### Finding the biaxial strain in the (0001) plane at which Mg2ZnO3 (P-3m1) reaches a target band gap

Finding the biaxial strain in the (0001) plane at which the band gap of Mg2ZnO3 (P-3m1) is 4.139 eV, within 0.020 eV, took several rSCAN calculations in VASP, which I describe below. The crystal structures themselves had been relaxed beforehand with LDA. The settings open to us are -2, -1, 0, +1 and +2 %, and no other values can be run.

The first run, at 0 %, gave 4.103 eV. It was too low, and without a second point I had no idea which way to go, so I ran -1 % as well, giving 4.180 eV. The search ended without a match. The target of 4.139 eV lies between the results for the neighbouring settings -1 % and 0 %, but neither comes within the tolerance. 0 % is the closer one, giving 4.103 eV. Interpolating linearly between the two, the target would be reached at about -0.5 %.